Among 11 films that contain oxygen, the aim was to find one with an electron affinity of 4.69 eV within 0.10 eV. The electron affinity was calculated for one candidate at a time with PBE in Quantum ESPRESSO 7.5.

For each candidate, the mean nearest-neighbour distance was already available from earlier calculations and is listed here.

| candidate | crystal structure | film | mean nearest-neighbour distance (Å) |
|---|---|---|---|
| LaCuSO(11-20) | P-6m2 | 8.0 Å | 2.1964 |
| Sc2Si2O7(110) | C2/m | 10.3 Å | 1.7194 |
| TaVO5(010) | P2_1/m | 5.6 Å | 1.7751 |
| TiO2(101) | rutile | 12.5 Å | 1.8762 |
| LaSO(110) | Cmce | 8.1 Å | 2.2122 |
| La4Y2O9(100) | C2/m | 13.5 Å | 2.2932 |
| GeO2(0001) | P3_121 | 5.8 Å | 1.7119 |
| TaNbO5(100) | Pmn2_1 | 9.6 Å | 1.8813 |
| HfTiO4(010) | Pc | 5.0 Å | 1.9170 |
| YIn3O6(0001) | – | 10 Å, Y at the surface | 2.1200 |
| GaInO3(100) | C2/m | 12.9 Å | 1.9282 |

For films that contain oxygen, previous results indicated that a larger mean nearest-neighbour distance was mostly accompanied by a smaller electron affinity. This trend was used to choose the next candidate. For TaNbO5(100), the first crystal calculated, the result was 4.08 eV. As the last result was too low, the search moved to a smaller mean nearest-neighbour distance and took TaVO5(010) (1.7751 Å), giving 4.87 eV. The value was above the target. A crystal with a larger mean nearest-neighbour distance, TiO2(101) at 1.8762 Å, was calculated next and yielded 4.64 eV. This matched the target of 4.69 eV within the tolerance, so this crystal was the one being looked for.